**What share of P replaced by As brings Fe3NiP2 (Pmn2_1) to the wanted volume per atom**

Problem: find the share of P replaced by As for which the volume per atom of Fe3NiP2 (Pmn2_1) is 11.764 Å³, within 0.070 Å³. Method: calculations with MACE-MPA-0, carried out in MACE 0.3.16. Keep in mind that the crystal can be computed at 0, 25, 50 and 75 % only.

At 25 %, the first calculation gives 11.265 Å³. The first result falls short of the target. A second point is needed to see the direction, so we calculate at 75 % and get 12.223 Å³. A linear estimate based on the last two runs gives about 51 %. Running at the nearest setting, 50 %, yields 11.765 Å³. The run at 50 % gives 11.765 Å³, within the allowed range around 11.764 Å³. So the answer is 50 %, found in three runs.

To close, the runs are gathered in one table, kept in the order in which they were made.

```
share replaced (%)  volume per atom (Å³)
25                                11.265
75                                12.223
50                                11.765
```